Calculations with rev-vdW-DF2 in VASP, done for one candidate at a time, are used to find which of 11 crystals that contain manganese has a mean nearest-neighbour distance of 2.324 Å, within 0.020 Å. Already available for all candidates is the mean atomic mass, listed here.

```
candidate   structure  mean atomic mass (u)
Mn2CoNiGe2      P-6m2                    62
MnBr2            C2/m                    72
MnSi            P2_13                    42
MnSeO4           Cmcm                    33
Mn2P2Se3S3         Cm                    50
MnGeCl6            R3                    43
MnBiSe3          C2/m                   100
MnNi2SnS6          Cm                    48
Mn2BiP2      P6_3/mmc                    76
MnNiS2            R3m                    44
MnBr2       CdI2 type                    72
```

Guiding the choice is a trend seen in earlier results for crystals that contain manganese: a higher mean atomic mass mostly goes with a larger mean nearest-neighbour distance.

First comes MnNiS2, whose mean nearest-neighbour distance comes out as 2.200 Å. For Mn2P2Se3S3, chosen for its higher mean atomic mass of 50 u after a result that was too low, the calculation gives 2.203 Å. With the value below the target, Mn2CoNiGe2 is tried next for its higher mean atomic mass of 62 u. The result is 2.414 Å. Search outcome: the results so far and the rule guiding the search indicate that the wanted crystal should have a mean atomic mass between 50 u and 62 u. None of the untried candidates falls in that range. The closest value found was that of Mn2CoNiGe2, at 2.414 Å, after three runs.